We screen 13 crystals of space group Pmmm for a density of states near the Fermi level of 0.67 states/eV per atom, allowing 0.03 states/eV per atom, with sequential PBE calculations in FLEUR MaX-R8.1. The crystal structures come from a prior relaxation with PBEsol. The candidates and their known mean atomic mass are as follows.

| candidate | mean atomic mass (u) |
|---|---|
| AlCoNiIr | 84 |
| Fe2Ni2Pt3Ir | 126 |
| MnPd2Pt2Ru3 | 120 |
| Fe2Co3Ni3 | 58 |
| Cr3AlB4 | 28 |
| HfTi3Si4 | 54 |
| Ti2TaPdSi4 | 62 |
| Ti2ZnSn | 70 |
| Ni3Pd | 71 |
| FeCoNiPt | 92 |
| Co2Ni3Pt3 | 110 |
| V2GeSn | 73 |
| Mn2Ni3Pt3 | 109 |

For crystals of space group Pmmm, a higher mean atomic mass mostly goes with a higher density of states near the Fermi level in earlier results. We use this trend to choose the next candidate. Our first calculation, for Mn2Ni3Pt3, gives 0.93 states/eV per atom. A lower mean atomic mass should lower the result, so we calculate AlCoNiIr, with 84 u, and find 1.20 states/eV per atom. The rule of thumb fails for AlCoNiIr, whose result lies further from the target. The mean atomic mass alone thus does not determine the result, and we continue. To bring the value down, we move to Cr3AlB4, which has a lower mean atomic mass (28 u). Its result is 0.47 states/eV per atom. From a straight line through the two most recent results, the target corresponds to a mean atomic mass of about 43 u. The closest remaining crystal is HfTi3Si4 (54 u), with a result of 0.54 states/eV per atom. The result lies below the target, which points to Ti2TaPdSi4 with its higher mean atomic mass of 62 u. It yields 0.69 states/eV per atom. With this result inside the tolerance, the search identifies this crystal and concludes after five runs.